This entry follows a search through 13 crystals of space group I4/mmm for an effective electron mass of 0.38 mₑ, within 0.02 mₑ. Each candidate is calculated in turn with PBEsol, using VASP.

The table below lists the minimum direct gap of each candidate, as found in earlier calculations.

\begin{tabular}{lr}
\hline
candidate & minimum direct gap (eV) \\
\hline
Cs2Sn2BrCl5 & 0.400 \\
NaCuO & 1.419 \\
Ba3Sc2O5F2 & 4.138 \\
Ca2GeO4 & 3.746 \\
Cs2CdCl4 & 3.602 \\
Sc3InN4 & 0.601 \\
Mg3H2Cl4 & 3.743 \\
Li3PO4 & 3.408 \\
NaAgO & 1.433 \\
Sr2PbO4 & 1.804 \\
Mg3Br4F2 & 3.306 \\
Ba5Se4O & 1.346 \\
Mg3Zn2S5 & 1.292 \\
\hline
\end{tabular}

Among crystals of space group I4/mmm, a larger minimum direct gap has mostly gone with a larger effective electron mass in earlier results, and the search uses that as a guide.

First up is Cs2CdCl4. Its effective electron mass comes out at 0.49 mₑ.

Since that is too high, we pick Mg3Br4F2, whose minimum direct gap is smaller at 3.306 eV. Its result is 0.38 mₑ.

That matches the target of 0.38 mₑ, so the search ends here.